For Al2Fe3Mo3C2 (P-4m2), we look for the pressure at which the volume per atom comes to 12.245 Å³, within 0.020 Å³. Each run is a calculation with MACE-MPA-0 in MACE 0.3.16. Calculations are available only at the following settings: 0, 2, 4 and 8 GPa.

Our starting point is 0 GPa, which gives 12.336 Å³. The value so far is too high. Since pressure lowers the volume per atom, the next setting should lie on the side this indicates, so we try 2 GPa. It gives 12.231 Å³. That is close enough to 12.245 Å³, and the search stops after two runs.